We search 10 crystals that contain nickel for one with a longitudinal speed of sound of 6.9 km/s to within 0.1 km/s. Candidates are calculated one after another using SevenNet-0 in SevenNet. Earlier calculations provide the mean nearest-neighbour distance for every candidate. These values are collected below.

```
candidate              mean nearest-neighbour distance (Å)
Co2NiCu (P-6m2)                                     2.4914
ZrNiSn (half-Heusler)                               2.6679
Ni3Sn (Cu3Au type)                                  2.6358
TiNiSi (P-62m)                                      2.4143
NiCuPdSb (Pmmm)                                     2.6666
Co3Ni5Ru2 (P-6m2)                                   2.4924
TiCoNiSi6 (P3m1)                                    2.3260
Al4NiAgRu2 (R-3m)                                   2.5108
MnFeNiPd (P4mm)                                     2.4799
NiPt2W (P4/mmm)                                     2.7322
```

For crystals that contain nickel, earlier results indicate that the longitudinal speed of sound is mostly lower when the mean nearest-neighbour distance is larger. The search makes use of this.

The first candidate is Al4NiAgRu2, with a longitudinal speed of sound of 5.3 km/s. Since the result is too low, the next candidate should have a smaller mean nearest-neighbour distance. We choose TiNiSi, with 2.4143 Å, and obtain 6.9 km/s. No further crystals need to be examined, since this one meets the target within the tolerance.